Calculations with PBEsol in VASP are used to determine the biaxial strain in the (100) plane at which SrEuTi2O6 (I-42m) has a volume per atom of 11.533 Å³, to within 0.020 Å³. Calculations are available only at the following settings: -1, 0, +1 and +2 %.

We begin at 0 %, where the calculation yields 11.673 Å³.

The current value is too high, and the physics offers a clear guide here: stretching a crystal usually gives it more volume. Following this, the search turns to -1 %, where the value is 11.529 Å³.

The value falls within the tolerance, and the search stops here, having used two runs.

Interpolated between the runs, the setting for exactly 11.533 Å³ is about -0.97 %.